The aim is to find, among 11 crystals that contain tantalum, a crystal whose elastic constant C33 is 373.66 GPa to within 8.00 GPa. The elastic constant C33 was computed with PET-OMAD-S in UPET, one candidate at a time. The following table lists the formation energy of each candidate, taken from earlier calculations.

| candidate | structure | formation energy (eV/atom) |
|---|---|---|
| HfTaAlC | P-3m1 | −0.6526 |
| TaAlSiC | R3m | −0.2293 |
| TaPd2 | I4/mmm | −0.4764 |
| Hf4Ta2CN5 | P-3m1 | −1.5356 |
| HfTaNbC3 | I4mm | −0.8031 |
| TaB2 | P6/mmm | −0.7194 |
| TaNb5As6 | P-6m2 | −0.7161 |
| Ta2Si | I4/mcm | −0.6058 |
| TaNbC2 | P3m1 | −0.6619 |
| TaVN | P4/nmm | −1.0170 |
| TiTaC2 | R-3m | −0.8816 |

In earlier results for crystals that contain tantalum, the formation energy and the elastic constant C33 mostly move in opposite directions, so that a higher formation energy goes with a lower elastic constant C33. We use this to pick candidates.

1. The first candidate is Hf4Ta2CN5, whose elastic constant C33 comes out as 475.78 GPa.
2. This is above the target, so we turned to TaVN, whose formation energy of −1.0170 eV/atom is higher. Its result is 452.62 GPa.
3. Since the result is too high, we moved to a higher formation energy and calculated TaNb5As6 (−0.7161 eV/atom), obtaining 321.59 GPa.
4. From the last two results, a straight line suggests a formation energy of about −0.8357 eV/atom. The nearest candidate still available is HfTaNbC3, with −0.8031 eV/atom, and its result is 599.40 GPa.
5. Fitting a straight line to the last two results gives a formation energy of about −0.7324 eV/atom for the target. The next candidate is TaB2 (−0.7194 eV/atom), the nearest one remaining, which gives 373.23 GPa.

This crystal is the one we were looking for, and the search ends here.